## Finding the biaxial strain in the (001) plane that gives NaMgAs (P4/nmm) a chosen volume per atom

My aim was to find the biaxial strain in the (001) plane for which the volume per atom of NaMgAs (P4/nmm) comes to 22.3 Å³ with an accuracy of 0.1 Å³. I did this with LDA in CP2K. Runs were possible only at -2, -1, 0, +1 and +2 %, so I had to choose from these values.

My first run, at −1 %, gave 21.8 Å³. The value so far was too low. Since stretching a crystal usually gives it more volume, I moved to 0 %, which gave 22.1 Å³. From a linear estimate based on the last two runs, the target should be at about +0.7 %. I ran the closest available setting, +1 %, and got 22.4 Å³. That is close enough to the target of 22.3 Å³, and the search ended after three runs.